### Lattice parameter b of Bi4Te3 (C2/m) as a function of share of Bi replaced by As

Question: at which share of Bi replaced by As does the lattice parameter b of Bi4Te3 (C2/m) reach 4.434 Å, within 0.020 Å? The answer is obtained from PBEsol calculations in VASP. Calculations are available only at 0, 37.5, 62.5, 75 and 100 %.

An initial calculation at 37.5 % gives 4.281 Å. The result lies below the target. To find out which way the value moves, a run at 75 % is made, giving 4.099 Å. The straight line through the previous two results meets the target at roughly 6 %, so the next run is at 0 %, the closest setting available. It gives 4.445 Å. This satisfies the tolerance for the target value 4.434 Å, and the search ends after three runs.